# Searching crystals of three elements for a chosen band gap

Here we look for a crystal with a band gap of 4.9 eV, within 0.1 eV, among 10 crystals of three elements. One candidate at a time is calculated with evGW0@r2SCAN using VASP. One detail to keep in mind is that the crystal structures were relaxed with PBEsol before these calculations were made.

The mean atomic mass of each candidate is already known, as listed in the table below.

| candidate | structure | mean atomic mass (u) |
|---|---|---|
| SiC2N4 | Pn-3m | 15.4 |
| ZrMo2O8 | C2/m | 37.4 |
| BaNiO3 | P6_3mc | 48.8 |
| Li4SnO4 | Cmcm | 23.4 |
| Al2AsP | Pmn2_1 | 40.0 |
| LiMgBi | half-Heusler | 80.1 |
| ZrW2O8 | C2/m | 53.4 |
| Si3Ge3N8 | R3 | 29.6 |
| ScBN2 | P3m1 | 20.9 |
| LaSO | Cmce | 62.3 |

Earlier results for crystals of three elements show that those with a higher mean atomic mass mostly have a smaller band gap. We can use this to guide the choice.

As a first try, SiC2N4 gives 6.3 eV.

Because the result is too high, we choose ZrMo2O8, whose mean atomic mass of 37.4 u is higher. Its result is 4.9 eV.

Here we have found the crystal we wanted, after two runs.